The search seeks, among 13 crystals that contain scandium, one with a band gap of 1.209 eV to within 0.100 eV, calculating each candidate in turn with r2SCAN in the unnamed code.

Earlier calculations provide the mean nearest-neighbour distance for every candidate, as shown below.

\begin{tabular}{lrr}
\hline
candidate & structure & mean nearest-neighbour distance (Å) \\
\hline
ScAlO3 & P6\_3/mmc & 1.913 \\
Sc3In2N5 & I4/mmm & 2.249 \\
Sc2TaBiO8 & I-4 & 1.995 \\
Sc2AsTe & R-3m & 2.777 \\
NaSc2AgTe2Se2 & P4/mmm & 2.856 \\
ScPb2SbO6 & Fm-3m & 2.163 \\
LaYSc8Ga2N12 & C2/m & 2.221 \\
Lu2Sc6CN & Fm-3m & 2.498 \\
ScAl2Ga3As6 & P31m & 2.468 \\
Sc2GaCo & P4/mmm & 2.786 \\
ScAsS2 & C2/c & 2.509 \\
ScAlGa2N4 & P3m1 & 1.947 \\
Sc2BiSbS4 & C2 & 2.592 \\
\hline
\end{tabular}

Among crystals that contain scandium, a larger mean nearest-neighbour distance has mostly gone with a smaller band gap in earlier results. The choice of candidates follows this rule. For ScPb2SbO6, the first candidate, the band gap comes out as 3.251 eV. The value is too high. Sc2BiSbS4 is calculated next, because its mean nearest-neighbour distance of 2.592 Å is larger. The result is 0.000 eV. A straight line through the last two results puts the target at a mean nearest-neighbour distance of about 2.432 Å. Of those left, ScAl2Ga3As6 comes nearest (2.468 Å) and gives 1.227 eV. The search ends here, as this crystal fulfils the requirement.